Our aim is a band gap of 0.82 eV for GaAs (zinc blende), within 0.04 eV, by choosing the pressure. We find the right setting through PBEsol calculations done with VASP 6.6.1. Calculations can be run only at the settings 0, 2, 4 and 8 GPa.

Our starting point is 0 GPa. There the result is 0.43 eV.

Since the first run sat at an extreme setting and gave too low a value, only one direction is left to search. The next run used 4 GPa. It gave 0.81 eV.

This value is close enough to the target, so the search is finished.